Task: find the pressure at which EuTiO3 (cubic perovskite) has a change in volume per atom of -1.51 % (tolerance 0.20 %). Calculations are run with PET-OMat-S in UPET. Only the settings 3, 6, 9 and 12 GPa are available for calculation.

At 6 GPa, -3.20 % is obtained.
Below target. To learn the direction, 3 GPa is tried next: -1.65 %.
This falls within the tolerance, so no further settings were tried.